### Finding the pressure that gives Ga3B3AsN5 (P3m1) a target lattice parameter a

This search looks for the pressure that brings the lattice parameter a of Ga3B3AsN5 (P3m1) to 2.8098 Å, to within 0.0006 Å, using rev-vdW-DF2 calculations in VASP. Runs are available only at the following settings: 0, 0.5, 1 and 2 GPa.

A first calculation at 2 GPa gives 2.8042 Å. It is known that pressure usually shortens the lattice parameters. As the value so far is too low, 0.5 GPa is the appropriate next setting. It yields 2.8129 Å. From the last two runs, a linear estimate places the target at about 1.03 GPa. At 1 GPa, the nearest setting available, the result is 2.8100 Å. With this result inside the tolerance, the workflow finishes after three runs.